## Searching crystals that contain gallium for a chosen bulk modulus

Among 11 crystals that contain gallium, we search for one whose bulk modulus equals 160.0 GPa to within 6.0 GPa. Each candidate is calculated in turn with PET-MAD-S 1.6 in UPET 0.3.1.

Earlier calculations give the mean nearest-neighbour distance of each candidate, as listed in the following table.

```
candidate      structure  mean nearest-neighbour distance (Å)
Al2Ga4AsP5          Pmm2                               2.3735
YSc2AlGa4N8        I-4m2                               1.9748
AlGaSeO6         P-42_1m                               1.8266
Y2GaBSb4              Pm                               2.5662
Ga3SbAsP              Cm                               2.4309
YGaN2              P-4m2                               2.0661
Ga2InAsP2           P3m1                               2.4266
GaBi         zinc blende                               2.7527
ScAl4GaN6             Cm                               1.9065
Ga3SbAsP            Imm2                               2.4628
AlGaIn2Sb4          Pmm2                               2.7174
```

Earlier results for crystals that contain gallium show that those with a larger mean nearest-neighbour distance mostly have a lower bulk modulus. This trend guides the choice among the candidates.

The first candidate is Al2Ga4AsP5, and its bulk modulus comes out as 76.2 GPa. Since the value is too low, we move to a crystal with a smaller mean nearest-neighbour distance, namely YSc2AlGa4N8 at 1.9748 Å. Its result is 160.0 GPa. This crystal is therefore the one being looked for, and the search stops.